The task was to find, among 12 crystals that contain phosphorus, one whose longitudinal speed of sound was 6.594 km/s within 0.100 km/s. Candidates were calculated one at a time with MACE-MPA-0 in MACE 0.3.16.

The mean atomic mass was already known for each candidate and is listed below.

\begin{tabular}{lrr}
\hline
candidate & structure & mean atomic mass (u) \\
\hline
Ga5As3P2 & Imm2 & 64 \\
YAl3P2N2 & Cm & 32 \\
TaNbP2O10 & P4mm & 35 \\
Ba3PN & Pm-3m & 91 \\
Sc2AsPO8 & I-4m2 & 27 \\
Al2Ga3InP3N3 & P31m & 43 \\
WMoSbAsP2 & Pm & 90 \\
B3PN2 & Imm2 & 15 \\
SrCo2AsP & Pmmn & 62 \\
Ta5NbAs2P4 & Cm & 106 \\
Al2Ga2SbP3 & Pm & 51 \\
Al2GaSb3As4P2 & Cm & 71 \\
\hline
\end{tabular}

We relied on a trend seen earlier for crystals that contain phosphorus, where those with a higher mean atomic mass mostly had a lower longitudinal speed of sound.

First, Al2Ga2SbP3 was calculated and gave 5.875 km/s. Since the result was too low, we chose Al2Ga3InP3N3, with a lower mean atomic mass of 43 u. It gave 5.790 km/s. Contrary to the rule of thumb, Al2Ga3InP3N3 took the result further from the target. The mean atomic mass alone did not decide the outcome, and we continued. To bring the value up, we picked YAl3P2N2, with a lower mean atomic mass of 32 u, and obtained 6.577 km/s. With this result the crystal was identified, and the search was complete.